My aim is a crystal among 13 crystals of space group P3m1 that contain palladium with an elastic constant C11 of 306.8 GPa, give or take 8.0 GPa. I run PET-OMat-S calculations in UPET for one candidate after another.

Before choosing, I collected the volume per atom of each candidate from earlier calculations, as shown in the following table.

```
candidate,volume per atom (Å³)
In2Ni2Pd,16.9
NiPd2PtSi2,14.6
Pd2Ir2SiGe,15.3
AuPdSn2,22.2
NiPd2WSi2,13.7
MnFePd9Pt,15.0
Au3PdSn,20.2
Co2Ni2CuPd,11.9
CuAuPd2,15.2
NiAuPdSn,18.6
Ni2AgAuPd2Sn2,18.8
InAuPdSb,22.2
NiPdGe,14.1
```

I used a trend from earlier results for crystals of space group P3m1 that contain palladium. Those with a larger volume per atom mostly have a lower elastic constant C11.

Starting with NiPdGe, I get 209.2 GPa for the elastic constant C11. The value is below the target. I therefore chose Co2Ni2CuPd, with its smaller volume per atom of 11.9 Å³, and got 311.2 GPa. This crystal is the one that matches the target of 306.8 GPa, so the search is complete.